Candidates come from a set of 12 crystals of space group Cm, and PBE calculations in GPAW 26.7.0 give the effective electron mass of each in turn until one reaches 1.19 mₑ, within 0.01 mₑ.

For each candidate, earlier calculations supply the minimum direct gap, shown in the table that follows.

\begin{tabular}{lr}
\hline
candidate & minimum direct gap (eV) \\
\hline
Zn2Cd4Te3Se3 & 0.467 \\
CaZrO3 & 3.153 \\
LiPSe2 & 0.303 \\
ZnCd2Te3 & 0.605 \\
Mg2Hg3Te4S & 0.304 \\
Cd2TeSe & 0.425 \\
BiSb3Te4Se2 & 0.515 \\
MgZnCdO3 & 0.788 \\
RbNaAu6S4 & 1.140 \\
Zn6TeS5 & 0.756 \\
Zn3Be3Se2S4 & 2.847 \\
Ge2Sn2Te3Se & 0.448 \\
\hline
\end{tabular}

The search draws on earlier results for crystals of space group Cm, which show that a larger minimum direct gap mostly comes with a larger effective electron mass.

The first candidate is Zn6TeS5, with an effective electron mass of 0.15 mₑ. The result lies below the target. We move to a larger minimum direct gap and take Zn3Be3Se2S4 (2.847 eV), which yields 0.22 mₑ. To bring the result up toward the target, we choose a larger minimum direct gap: CaZrO3 with 3.153 eV, giving 1.19 mₑ. With this result, the crystal matches the target, and the search finishes.